### Target mean nearest-neighbour distance of Si3Ge (P-4m2): scan over shear strain between [110] and [001]

Calculations with LAK in VASP were used to find the shear strain between [110] and [001] giving Si3Ge (P-4m2) a mean nearest-neighbour distance of 2.368 Å, within 0.001 Å. Only the settings 0, +1.5, +3 and +4.5 % were available for the runs.

At 0 %, the first run gave 2.387 Å. After the first run at an extreme setting gave a value that was too high, the search was limited to settings on one side. The result for +1.5 % was 2.380 Å. The last two runs, joined by a straight line, met the target near +4.1 %. The next run used +4.5 %, as near as was available, and gave 2.368 Å. This was close enough to 2.368 Å, and the search was closed after three runs.

All runs described above are listed below in the order in which they were made.

| strain (%) | mean nearest-neighbour distance (Å) |
|---|---|
| 0 | 2.387 |
| 1.5 | 2.380 |
| 4.5 | 2.368 |